### A screen of crystals that contain aluminium for a desired minimum direct gap

Calculations with LDA+SOC in GPAW are used to search 17 crystals that contain aluminium for one whose minimum direct gap comes to 8.144 eV, allowing a deviation of 0.090 eV, with one candidate calculated at a time. The calculations start from crystal structures that had already been relaxed with PBEsol. The search can draw on the mean atomic mass, known for every candidate and set out in the table below.

```
candidate   structure  mean atomic mass (u)
GaAlP2          P-4m2                 39.66
Al2GaSb3         P3m1                 81.49
AlGa5As6         P3m1                 68.76
Al2GaAs3         P3m1                 58.08
AlGa2P3          P3m1                 43.23
Sc2AlInN4      P4/mmm                 35.97
Al2GaSbP2          Cm                 51.23
Al4As3P          Amm2                 45.46
Al3AsP2          P3m1                 36.30
AlInP2          P-4m2                 50.94
AlF3        ReO3 type                 20.99
AlIn3As2P2         Cm                 72.90
InAlN2         P4/mmm                 42.45
AlGa2N3          P3m1                 34.74
Al2GaP3          P3m1                 36.10
AlGa3As2P2         Cm                 55.99
Al2In2AsP3       P3m1                 56.43
```

For crystals that contain aluminium, earlier results indicate that a higher mean atomic mass mostly comes with a smaller minimum direct gap. This relation is used to direct the search. The first candidate is Sc2AlInN4, and its minimum direct gap is calculated to be 0.745 eV. The result lies below the target, so the next candidate should have a lower mean atomic mass. This is AlF3, whose mean atomic mass is 20.99 u, and it yields 8.181 eV. The search therefore ends with this crystal, which matches the target of 8.144 eV after two runs.